## A target band gap among crystals that contain oxygen

Which of 10 crystals that contain oxygen has a band gap of 2.570 eV? A deviation of up to 0.100 eV is accepted. The band gap is computed with PBEsol in GPAW, for one crystal after another.

The following table lists the formation energy of each candidate. These values come from earlier calculations.

| candidate | formation energy (eV/atom) |
|---|---|
| VMnO4 (Cmmm) | −2.04 |
| La2TiNiO6 (P4/mmm) | −2.84 |
| Cs2TaNbO6 (P4/mmm) | −2.42 |
| Hf3TiO8 (Immm) | −3.38 |
| BaW2O6 (P-31m) | −2.29 |
| MgW2O6 (P-31m) | −2.16 |
| ZrTi3O8 (P1) | −3.19 |
| NaScHfTiO6 (F-43m) | −2.74 |
| LaY2ScO6 (Cm) | −3.51 |
| ZrSnO3 (P4mm) | −2.49 |

The choice of candidates is guided by earlier results for crystals that contain oxygen. In these, the band gap is mostly smaller when the formation energy is higher.

Candidate one is NaScHfTiO6. It yields 1.149 eV. The target is higher than this result. The next choice is Hf3TiO8, whose formation energy is lower, at −3.38 eV/atom. It gives 2.629 eV. Its result matches the target of 2.570 eV within the tolerance. This crystal is the one sought.